**Pressure needed to reach a target lattice parameter a in Y3AlO6 (R3)**

Using PBEsol in Quantum ESPRESSO, we determine at which pressure the lattice parameter a of Y3AlO6 (R3) comes to 5.465 Å, within 0.003 Å. The runs were limited to 0, 3, 6, 9 and 12 GPa, and any answer has to be chosen from among these settings.

A first calculation at 0 GPa yields 5.522 Å.
Because pressure usually shortens the lattice parameters, a result that is too high tells us which side to search on. The next run uses 6 GPa and gives 5.483 Å.
Drawing a straight line through the last two points gives about 8.8 GPa for the target. The nearest setting we can use is 9 GPa. It gives 5.467 Å.
The value is within the tolerance, which completes the search after three runs.